# Crystals of four elements: selection by mean nearest-neighbour distance

Among 12 crystals of four elements, a crystal is sought whose mean nearest-neighbour distance equals 2.189 Å, within 0.030 Å. Each candidate is calculated in turn with MACE-MPA-0 in MACE 0.3.16.

Known values of the mean atomic mass for all candidates appear in the table below.

| candidate | structure | mean atomic mass (u) |
|---|---|---|
| Na4PdPtAs4 | C2/m | 69.31 |
| NbAg3Te3Se | Ima2 | 109.79 |
| Ga3InSbAs3 | Cm | 83.81 |
| Y4Pt4GeSn3 | P-43m | 130.39 |
| Ni6Sn2BiSb | Pmm2 | 92.03 |
| Ca2FeSnO6 | P4/mmm | 35.07 |
| SrPd2AsP | I4mm | 81.27 |
| CdCu2SnO4 | P-3m1 | 52.78 |
| V4GaNi4Si3 | P-43m | 49.38 |
| TaNbCrC3 | P3m1 | 60.31 |
| Sr2TiPtO6 | I4/m | 51.42 |
| GdYH2O4 | Pm | 39.02 |

Guided by earlier results for crystals of four elements, in which a higher mean atomic mass mostly came with a larger mean nearest-neighbour distance, the search picks its candidates accordingly.

The first candidate is Sr2TiPtO6, with a calculated mean nearest-neighbour distance of 2.106 Å.

Since the result falls short of the target, the next candidate is TaNbCrC3, with a higher mean atomic mass of 60.31 u. Its result is 2.155 Å.

From a straight line through the two latest points, a mean atomic mass of about 66.48 u is expected to meet the target. Next comes Na4PdPtAs4, whose mean atomic mass of 69.31 u is the closest available, with a result of 2.742 Å.

The search ended without a match. Based on the results gathered and the rule that guided the search, the wanted crystal was expected to have a mean atomic mass between 60.31 u and 69.31 u, yet none of the untried candidates fell within that range. The closest result was that of TaNbCrC3, at 2.155 Å.